The biaxial strain in the (100) plane required for a target band gap in CsRbSn2Br6 (P4/mmm)

To locate the biaxial strain in the (100) plane that brings the band gap of CsRbSn2Br6 (P4/mmm) to 0.707 eV (tolerance 0.007 eV), we carried out a series of PBE calculations with VASP. Calculations are available only at the following settings: 0, +1, +2 and +3 %.

We began at 0 %, which yields 0.662 eV. The first run used the extreme setting and returned a value that was too low. This left settings on a single side of it, of which +1 % was tried next. The result was 0.712 eV. This lies within the tolerance of the target value, and the search therefore stops here.